To identify which of 11 crystals of space group P3m1 has an elastic constant C12 of 35.39 GPa within 0.90 GPa, we compute the elastic constant C12 of individual candidates sequentially with Stillinger-Weber in LAMMPS.

The following table gives the volume per atom of the candidates, taken from previous calculations.

| candidate | volume per atom (Å³) |
|---|---|
| ZnCd2Hg3Te6 | 32.795 |
| Zn3CdSe4 | 23.920 |
| Zn3CdS4 | 20.962 |
| Zn3CdTe4 | 29.691 |
| Cd5HgTeSe5 | 28.739 |
| ZnCd7Te8 | 33.187 |
| Zn2CdHg3Se6 | 26.102 |
| Cd7HgSe8 | 27.738 |
| Zn5HgTeS5 | 21.950 |
| CdHg3Se2S2 | 26.464 |
| ZnCd2HgTe4 | 32.362 |

Within crystals of space group P3m1, a larger volume per atom has mostly been found together with a lower elastic constant C12 in previous results, and this observation informs which candidate is examined next. For the first candidate, Zn3CdSe4, the calculation yields 45.95 GPa. The result being too high, the search proceeds to Cd7HgSe8, whose volume per atom of 27.738 Å³ is larger. It returns 34.61 GPa. With this result, the desired crystal has been found after two runs in total.